**Searching crystals that contain bismuth for a wanted elastic constant C12**

Problem: which of 8 crystals that contain bismuth has an elastic constant C12 of 82.6 GPa, within 2.0 GPa? The elastic constant C12 is calculated with PET-OMat-S+D3(BJ) in UPET, one candidate at a time. The mean nearest-neighbour distance of each candidate is known from earlier calculations:

| candidate | mean nearest-neighbour distance (Å) |
|---|---|
| Bi2S2O (P4/nmm) | 2.5092 |
| ZrTiCo2Bi2 (P-4m2) | 2.6173 |
| Bi6TeSe5 (P3m1) | 2.9649 |
| TaNb2BiO10 (P-4) | 1.9006 |
| YBiSe2S (R3m) | 2.7826 |
| Bi2Te2O (P4/nmm) | 2.7287 |
| Bi2Se2O (P4/nmm) | 2.5930 |
| NaBeBi (P6_3/mmc) | 2.7467 |

Among crystals that contain bismuth, a larger mean nearest-neighbour distance has mostly gone with a lower elastic constant C12 in earlier results, so the search uses this as a guide.

For Bi6TeSe5, the first candidate, the calculation gives 20.9 GPa. Below the target: a smaller mean nearest-neighbour distance is needed, and Bi2S2O, at 2.5092 Å, gives 81.9 GPa. Since this result meets the target within the tolerance, this crystal is the answer.